# Searching crystals that contain hafnium for a given Debye temperature

This part of the data set asks which of 16 crystals that contain hafnium has a Debye temperature of 718.10 K, within 20.00 K. The Debye temperature is calculated for one candidate at a time with r2SCAN in the unnamed code.

Each candidate's mean atomic mass was available from the start and is listed below.

```
candidate    structure  mean atomic mass (u)
HfTi2TaN4        I-4m2                 63.90
HfTi2C3          P-3m1                 51.71
Hf2TaC3          P-3m1                 95.66
ZrHf2AlN        Cmc2_1                 97.84
HfWSi             P3m1                130.14
HfVWC2             R3m                 87.46
HfZn2      cubic Laves                103.08
HfNbC2        I4_1/amd                 73.85
Zr2HfTiN4       P4/mmm                 58.10
HfPtRuSi2        I-4m2                106.16
HfCdO3             R3c                 67.78
ZrHfTi2N4         P4mm                 52.68
HfTiAsC         P4/mmm                 78.32
HfZn2Ga         P4/mmm                 94.74
LiHf2           I4/mmm                121.31
Hf2PC            P-3m1                 99.99
```

Within crystals that contain hafnium, previous results show an opposite trend between the two properties: as the mean atomic mass increases, the Debye temperature mostly decreases. The next candidate is chosen with this in mind.

The search starts with HfVWC2, whose Debye temperature turns out to be 519.82 K. That is below the target. The next candidate therefore has a lower mean atomic mass: Zr2HfTiN4, at 58.10 u, which gives 655.84 K. Too low, so the next choice is HfTi2C3, whose mean atomic mass is lower (51.71 u). The result is 724.43 K. This crystal fits the search, and no further candidates are needed.